Here we want to know what biaxial strain in the (100) plane brings the minimum direct gap of Cd3HgSe4 (Pm) to 0.52 eV, within a tolerance of 0.01 eV. Each step is a calculation with r2SCAN using VASP. For this question, the allowed settings are -3.6, -2.4, -1.2 and 0 %. A run at any other setting is not possible.

To begin, a run at 0 % yields 0.57 eV. Because we started at an extreme setting and the result was too high, there is only one direction left to go. Next comes -1.2 %, which gives 0.55 eV. Right direction, not far enough. So the next setting is -3.6 %, and the result is 0.46 eV. From the last two runs, a linear estimate puts the target at roughly -2.0 %. We take -2.4 %, the nearest available setting, and obtain 0.52 eV. This result is close enough to the target of 0.52 eV, and the search stops here after four runs.